So, for Sr2HfSnO6 (P4/m): which biaxial strain in the (001) plane brings its minimum direct gap to 4.2 eV, to within 0.1 eV? We'll work it out with PBEsol, using GPAW. The runs are limited to -1, 0, +1 and +2 %, with nothing in between.

Our first run is at 0 %, and it comes out at 4.0 eV. We're under the target. To see which way things go, we try −1 %, and that gives 4.2 eV. So we're within the tolerance, and that ends the search.